Change in volume per atom as a selection criterion for bismuth-doped crystals

Candidates are drawn from 10 bismuth-doped crystals, and for each in turn the change in volume per atom is calculated with PBE in VASP. The aim is a value of 3.593 %, within 0.300 %.

Earlier calculations give the distance to the site's neighbours of every candidate, as set out in the following table.

| candidate | crystal structure | defect | mean distance to neighbours (Å) |
|---|---|---|---|
| SnPbTeS | R3m | Bi-doped, cell of 28 atoms | 3.1770 |
| Si2GeN4 | Imma | Bi-doped, cell of 28 atoms | 2.1999 |
| LaSbTe | P4/nmm | Bi-doped, cell of 24 atoms | 3.3392 |
| TiGeO4 | Pnc2 | Bi-doped, cell of 24 atoms | 2.2068 |
| Cd3TeSe2 | P3m1 | Bi-doped, cell of 24 atoms | 2.8790 |
| HfTi2NbN4 | P3m1 | Bi-doped, cell of 32 atoms | 2.3679 |
| Si6Ge5Sn | Cm | Bi-doped, cell of 24 atoms | 2.7273 |
| GeSb2Te4 | R-3m | Bi-doped, cell of 28 atoms | 3.1469 |
| Mg2TeS | Cm | Bi-doped, +2.4% biaxial strain in the (11-20) plane, cell of 32 atoms | 2.8469 |
| RuTe2 | Pnnm | Bi-doped, cell of 24 atoms | 3.0130 |

In earlier results for bismuth-doped crystals, those with a larger distance to the site's neighbours have mostly shown a smaller change in volume per atom. The search makes use of this.

For Bi-doped Si2GeN4, the first candidate, the change in volume per atom comes out at 5.630 %. The value lies above the target, so Bi-doped HfTi2NbN4, whose distance to the site's neighbours of 2.3679 Å is larger, is calculated next, giving 4.250 %. With the result above the target, Bi-doped Mg2TeS follows, having a distance to the site's neighbours of 2.8469 Å, which is larger. Its result is -1.008 %. With the result below the target, Bi-doped Si6Ge5Sn follows, having a distance to the site's neighbours of 2.7273 Å, which is smaller. Its result is 3.480 %. The result falls within the tolerance of the target, so this is the crystal being sought.